For GaSb (zinc blende), the thickness of a film with (110) faces is varied until the surface energy is within 0.003 J/m² of 0.444 J/m². All runs use PBE in VASP 6.6.1. The permitted settings are 4.4, 8.8, 13.2 and 17.6 Å. No other values can be requested.

The first run, at 13.2 Å, gives 0.451 J/m². Too high. To find the direction, the next run is made at 4.4 Å, giving 0.361 J/m².

The target lies between the results at 4.4 Å and 13.2 Å. The next run, at 8.8 Å, gives 0.443 J/m². This value meets the target within the tolerance, and the search is finished after three runs.

The following table lists every run described above, in order of execution.

```
thickness (Å)  surface energy (J/m²)
13.2                           0.451
4.4                            0.361
8.8                            0.443
```